At what strain along [1-100] under uniaxial stress does the volume per atom of SiC (P6_3mc) reach 10.375 Å³, to within 0.006 Å³? We answer this with calculations using Vashishta in LAMMPS 22 Jul 2025. The runs are restricted to 0, +0.8, +1.6 and +2.4 %, and no other settings can be used.

Starting at 0 %, we obtain 10.295 Å³.

Our value is too low. It is known that stretching a crystal usually gives it more volume, so the search continues with +0.8 %. This gives 10.334 Å³.

A linear estimate from the last two runs puts the target at about +1.64 %. The nearest setting we can use is +1.6 %, giving 10.374 Å³.

This is within the tolerance, so the search stops here.

The runs discussed so far are summarised below, in the order in which they were performed.

```
strain (%)	volume per atom (Å³)
0	10.295
0.8	10.334
1.6	10.374
```